For Sb4Te3S3 (C2/m), we search for the biaxial strain in the (001) plane that gives a density of 5.58 g/cm³, with a tolerance of 0.01 g/cm³. The calculations use r2SCAN+D3(BJ) in VASP. You can pick from -2, -1, 0, +1 and +2 %, and no other settings are possible for the runs.

Our starting point is 0 %, with a result of 5.51 g/cm³.

We know that stretching a crystal usually lowers its density. With the current value too low, that points towards -2 %, and the run there gives 5.66 g/cm³.

Fitting a straight line to the last two points gives about -0.9 %. The closest setting we can use is -1 %, with a result of 5.58 g/cm³.

The result lies within the tolerance, which completes the search.